Finding the thickness of a film with (10-10) faces that gives CuAuSb2 (P-3m1) a chosen surface energy

Our question: at what thickness of a film with (10-10) faces does the surface energy of CuAuSb2 (P-3m1) reach 0.46 J/m², within 0.01 J/m²? We answer it with PBEsol calculations in Quantum ESPRESSO 7.5. The available settings are 3.7, 7.4, 11.1 and 14.9 Å. No values in between can be computed here.

Our starting point is 3.7 Å. There the value is 0.42 J/m². We started at the extreme setting. The value was too low. So we can only move in one direction, and 11.1 Å comes next. It gives 0.52 J/m². We have the target trapped between 3.7 Å and 11.1 Å. The next run goes in the middle ground, at 7.4 Å. It returns 0.46 J/m². The result lies within the tolerance. The search is over after three runs.